Finding the strain along [010] under uniaxial stress that gives WMoC2 (Pmm2) a chosen transverse strain

We look for the strain along [010] under uniaxial stress that gives WMoC2 (Pmm2) a transverse strain of -0.19 %, to within 0.04 %. Each run is a PBE calculation in VASP. We may pick from -1.6, -0.8, +0.8 and +1.6 %. No other setting can be run.

Run one is at -1.6 %. It yields 0.37 %. We know that a crystal that is stretched in one direction usually shrinks across it. The current value is too high. This points to +0.8 % as the next setting. The result is -0.17 %. This is within the tolerance. The search ends.